Problem: at which biaxial strain in the (10-10) plane does the in-plane stress of KSnAs (P6_3mc) reach −1.198 GPa, to within 0.100 GPa? We answer this with r2SCAN calculations in VASP. Keep in mind that calculations are available only at -2, -1, +1 and +2 %, so the answer has to be one of these settings.

At −1 %, the first calculation yields −0.605 GPa. So far the result is too high. Recall that more stretching needs more tensile stress. Following that, we try −2 % next and obtain −1.247 GPa. That is close enough to the target of −1.198 GPa, and the search ends after two runs. An interpolation between the calculated points puts the exact value of −1.198 GPa at roughly −1.92 %.